The question here is which thickness of a film with (100) faces gives InTlS2 (I4/mcm) a band gap of 1.39 eV, within 0.01 eV. We calculate the band gap with r2SCAN, using the unnamed plane-wave code. Only the settings 3.9, 7.7, 11.6 and 15.5 Å are open to us for calculations.

The search starts at 7.7 Å, where the result is 1.70 eV.

We are above the target but cannot yet tell which way to go, so we run at 15.5 Å as well. This gives 1.39 eV. Since the value is within the tolerance, the search ends.